We look for the share of Zr replaced by Sc at which ZrN (rock salt) has a lattice parameter a of 4.548 Å, within 0.004 Å. The runs use PET-OMAD-S in UPET 0.3.1. Calculations exist for 0, 25, 50, 75 and 100 % and for no other settings.

We start at 50 %. The result is 4.504 Å.

Below target. With only one run the direction is unclear, so we test 75 %, which gives 4.483 Å.

The value moved the wrong way, so we try 25 % on the other side. The result is 4.527 Å.

The linear estimate is about 1 %. We use 0 %, the nearest setting, and obtain 4.550 Å.

That matches 4.548 Å within the tolerance, and the search is done.